We sought, among 12 crystals of 5 elements, a crystal with a band gap of 2.289 eV to within 0.100 eV. Candidates were calculated one after another with PBE using GPAW.

The following table gives the known mean atomic mass of each candidate.

```
candidate            mean atomic mass (u)
Mg3Zn2Cd3Se3S5 (Cm)                    59
Mn2CoCuGeSn (P3m1)                     71
YScAl2In2N6 (C2)                       42
Mg4ZnHg3Te6Se2 (Cm)                   105
Si6Ge4SnPbC4 (Pm)                      52
HfSiGeSnO8 (Cm)                        44
ZnCdHg2SeS3 (Pmm2)                     94
BaZrHfSnO6 (R3m)                       62
Cs2InBiBrCl5 (I4mm)                    85
BaZnBO3F (P-6)                         40
AlGa2In2Sb3As2 (Cm)                    91
FeCoNi2PdPt3 (Pmm2)                   115
```

The choice of candidates was guided by earlier results for crystals of 5 elements, in which a higher mean atomic mass mostly goes with a smaller band gap.

We began with Si6Ge4SnPbC4, for which the band gap is 0.000 eV. As the result falls short of the target, we turned to a crystal with a lower mean atomic mass, namely BaZnBO3F (40 u), which yields 3.659 eV. Linear estimation from the two most recent results points to a mean atomic mass of about 44 u. Among the remaining crystals, HfSiGeSnO8, with 44 u, is closest and gave 2.287 eV. Thus HfSiGeSnO8, with a result of 2.287 eV, fulfils the target of 2.289 eV.